Which of 13 crystals with the zinc-blende structure has a width of the top valence band of 3.0 eV, within 0.2 eV? Candidates are calculated one at a time with LDA in the unnamed code.

We list the volume per atom of the candidates in the table below. The values are taken from earlier calculations.

```
candidate  volume per atom (Å³)
BeTe                      21.42
ZnSe                      21.57
CdSe                      27.10
CuI                       25.18
CdS                       23.85
BAs                       13.25
BeS                       13.79
MgTe                      32.28
BN                         5.74
CdTe                      32.91
BP                        11.32
SiC                       10.14
GaN                       11.06
```

Earlier results for crystals with the zinc-blende structure show that those with a larger volume per atom mostly have a smaller width of the top valence band. This guides the choice among the candidates.

The search starts with BAs, which gives 5.4 eV.

Too high a result calls for a larger volume per atom. The candidate CuI, at 25.18 Å³, gives 1.9 eV.

A linear estimate from the last two results places the target near a volume per atom of 21.43 Å³. The closest remaining candidate is BeTe, at 21.42 Å³, which gives 3.4 eV.

A straight line through the last two results puts the target at a volume per atom of about 22.42 Å³. Of the remaining candidates, ZnSe comes nearest, with 21.57 Å³. It gives 3.0 eV.

The crystal therefore meets the target. No further candidates were examined.